Aim of this experiment: find the strain along [001] under uniaxial stress that brings the minimum direct gap of SiPb2Se4 (P2_1/c) to 2.314 eV (tolerance 0.006 eV). Method: HSE06@PBE, as implemented in GPAW 26.7.0. The calculations used structures that had first been relaxed with r2SCAN. Keep in mind that calculations are possible at 0, +1, +2 and +3 % and at no other settings.

We start at +1 % and obtain 2.326 eV. That is too high. With one run we cannot tell which way to go, so a second run is made at +2 %. It gives 2.294 eV. Between +1 % and +2 % there is no further setting to try. Their results bracket the target of 2.314 eV, but neither lies within the tolerance, so the search stops here. We report +1 % as the closest, with 2.326 eV, and note that a linear interpolation places the target at about +1.4 %.